The aim is to find, among 12 crystals of space group I4/mmm, one with a density of states near the Fermi level of 0.29 states/eV per atom, within a tolerance of 0.04 states/eV per atom. The calculations use BEEF-vdW in VASP and are done one candidate at a time.

For all candidates the mean atomic mass is already known. It is listed here.

```
candidate   mean atomic mass (u)
Ta3Pd2                     151.1
Ba2NbO4                     61.7
Ta2Ru                      154.3
As2SeO2                     52.2
Al4Co2RhRu                  53.7
ZrHf2C3                     80.7
Fe2PdPt5                   149.2
MnFe2Pt5                   142.8
Al4Co2AgRu                  54.3
HfMo3N4                     65.3
NbAu2                      162.3
Ti3Ru4                      78.3
```

Earlier results for crystals of space group I4/mmm show that those with a higher mean atomic mass mostly have a higher density of states near the Fermi level. This guides the choice of the next candidate.

1. For the first candidate, Ba2NbO4, the density of states near the Fermi level comes out as 0.45 states/eV per atom.
2. The value is too high, which points to a lower mean atomic mass. The next choice, As2SeO2 at 52.2 u, yields 0.07 states/eV per atom.
3. A straight line through the two latest results meets the target at a mean atomic mass of about 57.7 u, so the next candidate is Al4Co2AgRu, at 54.3 u. It yields 0.44 states/eV per atom.
4. Since the result exceeds the target, the next choice is Al4Co2RhRu, whose mean atomic mass of 53.7 u is lower. It yields 0.30 states/eV per atom.

The search therefore ends with this crystal.